This part of the data set looks for a crystal among 13 crystals that contain germanium whose maximum atomic spin moment is 1.353 μB, to within 0.100 μB. Candidates are calculated one after the other with LDA in the unnamed plane-wave code.

Earlier calculations give the density of states near the Fermi level of each candidate, and these values are listed in the following table.

<table>
<tr><th>candidate</th><th>structure</th><th>DOS within 0.2 eV of the Fermi level (states/eV per atom)</th></tr>
<tr><td>MnCoGe</td><td>P6_3/mmc</td><td>0.82</td></tr>
<tr><td>LaMnGe</td><td>P4/nmm</td><td>1.09</td></tr>
<tr><td>Co2Pd2SiGe</td><td>P-6m2</td><td>0.70</td></tr>
<tr><td>MnPtGe</td><td>P6_3/mmc</td><td>0.69</td></tr>
<tr><td>MnNiGe</td><td>P6_3/mmc</td><td>0.65</td></tr>
<tr><td>Mn3Ge</td><td>P6_3/mmc</td><td>1.46</td></tr>
<tr><td>Mn3Ge2Sn</td><td>P6/mmm</td><td>0.64</td></tr>
<tr><td>CaCoNiGe2</td><td>I-4m2</td><td>0.79</td></tr>
<tr><td>Mn3ZnGe2</td><td>P6/mmm</td><td>1.08</td></tr>
<tr><td>NbMnGe</td><td>P-62m</td><td>0.76</td></tr>
<tr><td>Mn3Ge2Pb</td><td>P6/mmm</td><td>0.57</td></tr>
<tr><td>MnCoRhGe</td><td>F-43m</td><td>0.38</td></tr>
<tr><td>MnRuGe</td><td>P6_3/mmc</td><td>0.57</td></tr>
</table>

Among crystals that contain germanium, earlier results indicate that a higher density of states near the Fermi level mostly goes with a smaller maximum atomic spin moment, so the search was steered by the density of states near the Fermi level of each candidate.

For MnCoRhGe, the first crystal tried, the result is 3.264 μB.

Since the value lies above the target, the search moves to a higher density of states near the Fermi level and takes MnCoGe (0.82 states/eV per atom), which yields 2.206 μB.

The last two results, joined by a straight line, point to a density of states near the Fermi level of about 1.17 states/eV per atom. Since LaMnGe comes nearest among those left, with 1.09 states/eV per atom, it is calculated next and gives 1.514 μB.

The result is too high. A crystal with a higher density of states near the Fermi level is chosen next, namely Mn3Ge, with 1.46 states/eV per atom, and the calculation gives 1.204 μB.

For this search, the expected density of states near the Fermi level lay between 1.09 states/eV per atom and 1.46 states/eV per atom, as indicated by the results so far and by the rule used to choose candidates. Since no untried candidate has a density of states near the Fermi level in that window, the search was ended there. The closest value came from Mn3Ge, at 1.204 μB.